Adjusting pressure to reach a target mean nearest-neighbour distance in Al2Au (antifluorite)

A series of r2SCAN calculations in the unnamed plane-wave code was undertaken to establish the pressure at which the mean nearest-neighbour distance of Al2Au (antifluorite) lies within 0.003 Å of 2.586 Å. The available settings are limited to 0, 2.5, 5, 7.5 and 10 GPa, and calculations at intermediate values are not possible.

The initial run was made at 0 GPa and produced 2.602 Å. It is established that pressure usually brings the atoms closer together. Given that the value so far is too high, the next setting to examine is 5 GPa, and its result is 2.569 Å.

On a straight-line estimate through the last two results, the target lies at about 2.4 GPa. The next run was therefore made at 2.5 GPa, the nearest possible setting, and gave 2.585 Å. This value agrees with the target of 2.586 Å within the tolerance, and the search ends here.

The following table records each of these runs in the sequence in which it was performed.

| pressure (GPa) | mean nearest-neighbour distance (Å) |
|---|---|
| 0 | 2.602 |
| 5 | 2.569 |
| 2.5 | 2.585 |